For GaP (zinc blende), the strain along [110] under uniaxial stress is varied until the minimum optical phonon frequency comes within 0.5 cm⁻¹ of 346.7 cm⁻¹, with each setting calculated in VASP 6.6.1 at the PBE+D3 level. The available settings are limited to -2, -1, +1 and +2 %, and no runs are possible at other values.

The initial setting is -1 %, for which the calculation gives 351.4 cm⁻¹. Because a single run gives no indication of how the setting should be changed to lower the value, a second run is performed at +1 %. The result is 346.6 cm⁻¹. This result is accepted as within the tolerance, and the search is concluded.